Among 10 crystals that contain lanthanum, the search looks for one with a formation energy of -2.241 eV/atom (within 0.070 eV/atom). Each candidate is calculated separately with PBEsol in VASP 6.6.1.

For each candidate, the volume per atom is already known from previous calculations. These values are listed below.

```
candidate	volume per atom (Å³)
LaP3O8 (Cm)	12.2
SrLaFe2O6 (P4/mmm)	11.0
KLaSn2O6 (I-42m)	13.2
LaRh2Si2 (I4/mmm)	17.1
La2PdPtBi2 (R3m)	26.8
La2Y2Si3 (P-6m2)	30.4
La2MnNiO6 (R-3)	11.3
LaRhSi3 (I4mm)	17.6
LaPd3 (Cu3Au type)	17.9
KLaO2 (R-3m)	18.2
```

Among crystals that contain lanthanum, earlier results suggest that a larger volume per atom mostly goes with a higher formation energy. The search uses this to choose the next candidate. The search starts with La2PdPtBi2, whose formation energy turns out to be -1.010 eV/atom. Too high, so the next choice is LaPd3, whose volume per atom is smaller (17.9 Å³). The result is -0.787 eV/atom. LaPd3 did not follow the rule of thumb: its result lies further from the target. The volume per atom is therefore not all that matters. The search goes on. To bring the result down, the search picks a crystal with a smaller volume per atom: SrLaFe2O6 (11.0 Å³). It gives -2.356 eV/atom. By a linear estimate from the last two results, the target corresponds to a volume per atom near 11.5 Å³. The closest remaining candidate is La2MnNiO6 (11.3 Å³), which yields -2.578 eV/atom. The result for La2MnNiO6 moved away from the target, against the rule of thumb. So the volume per atom is not all that counts, and the search continues. To bring the result up, the search picks a crystal with a larger volume per atom: LaP3O8 (12.2 Å³). It gives -2.239 eV/atom. With this result the search is complete. It took five runs in total.